## Matching a target formation energy within a set of crystals of space group P31m

Among 9 crystals of space group P31m, one with a formation energy within 0.04 eV/atom of -0.31 eV/atom is sought. Calculations are performed with r2SCAN+rVV10 in the unnamed code for a single candidate at a time.

For each candidate, the mean nearest-neighbour distance is available from earlier calculations. The values are as follows.

```
candidate	mean nearest-neighbour distance (Å)
MgCd3Cu2O6	2.00
Mg2Zn3CdSe3S3	2.43
Si2GeSn	2.43
In6SbAs2P3	2.59
Al2Ga3InN6	1.93
MgZn3Cd2Se3S3	2.44
Ga6As5N	2.23
MgCd3Co2O6	2.01
MgZn2Cd3O6	2.01
```

For crystals of space group P31m, earlier results indicate that the formation energy is mostly higher where the mean nearest-neighbour distance is larger. This trend is used to choose the next candidate.

1. The first candidate is MgZn3Cd2Se3S3, with a calculated formation energy of -0.93 eV/atom.
2. Since the result is too low, the search moves to a larger mean nearest-neighbour distance. The candidate In6SbAs2P3, whose mean nearest-neighbour distance is 2.59 Å, gives -0.30 eV/atom.

This crystal therefore meets the target of -0.31 eV/atom, and the search concludes after two runs.